Dependence of the lattice parameter b of Mo4Te5S3 (Cm) on share of S replaced by Se

Calculations with rev-vdW-DF2 in VASP 6.6.1 are used to find the share of S replaced by Se that gives Mo4Te5S3 (Cm) a lattice parameter b of 3.4099 Å, with a tolerance of 0.0030 Å. Runs are available at 0, 33.3, 66.7 and 100 % and at no intermediate or further settings.

A first run at 66.7 % results in 3.4280 Å. The first value exceeds the target. To find which way to go, 100 % is tried next, which gives 3.4463 Å. Drawing a straight line through the last two points puts the target near 34 %. The run at 33.3 %, the nearest available setting, gives 3.4112 Å. This is sufficiently close to the target of 3.4099 Å, so the search ends after three runs.

The table below records each of the runs described above in the sequence in which they were carried out.

```
share replaced (%)	b (Å)
66.7	3.4280
100	3.4463
33.3	3.4112
```